To find where the strain normal to the plane of NiTe2 (CdI2 type) comes to 2.5 %, within 0.2 %, we vary the biaxial strain in the (0001) plane and calculate each setting with PBE+D3(BJ) in VASP. Each candidate setting must come from this list: -2, -1, +1 and +2 %.

The search opens at +2 % with a result of −2.1 %. So far the result is too low, and physics points the way: a crystal that is stretched in a plane usually gets thinner across it. The search therefore tries −1 % and obtains 1.1 %.

A linear estimate from the last two results points to about −2.3 %. We run the closest setting, −2 %, and get 2.4 %. This result lies close enough to the target of 2.5 %, and the search ends after three runs.

The table that follows brings the runs together in the order in which we performed them.

```
strain (%)  normal strain (%)
2                        −2.1
−1                        1.1
−2                        2.4
```